At which biaxial strain in the (0001) plane does the effective hole mass of Mo2Se3S (P-6m2) come to 1.21 mₑ, within 0.02 mₑ? This is determined by calculations with MS2 in VASP. Prior to these calculations, all structures had been relaxed with PBE+D3(BJ). The search is confined to -1.5, -0.75, 0, +0.75 and +1.5 %, since runs are possible at these settings only.

At 0 %, the first calculation yields 1.11 mₑ. Since the value is too low and one run does not show the trend, the next run is at +0.75 %. Result: 1.03 mₑ. By a linear estimate the target lies at about −0.94 %. The nearest setting, −0.75 %, is run next and gives 1.21 mₑ. The search ends here, since the result is close enough to the target. Total: three runs.